The aim here is to find the biaxial strain in the (001) plane that gives ZrSiO4 (I4_1/amd) a density of 4.41 g/cm³, within 0.01 g/cm³. I ran the calculations with MACE-MPA-0 in MACE 0.3.16. The settings are limited to -1, 0, +1 and +2 %, so any run has to use one of them.

The first run, at 0 %, gave 4.47 g/cm³. The current value is too high. Stretching a crystal usually lowers its density, so I chose +1 % as the next setting. It gave 4.41 g/cm³. Since this lies within the tolerance, no further runs were needed. The search took two runs in total.